Our question: at what biaxial strain in the (001) plane does the mean nearest-neighbour distance of Ta2AsP (Imm2) reach 2.531 Å, within 0.001 Å? We answer it with rSCAN calculations in GPAW. The answer must come from the settings we can actually run. Those are -3, -2, -1 and 0 %, and only those.

Run one, at −3 %, gives 2.521 Å.

We are too low at the moment. Recall that stretching a crystal usually moves its atoms apart. This points us to −2 %, which gives 2.530 Å.

This is close enough to the target of 2.531 Å. We stop here.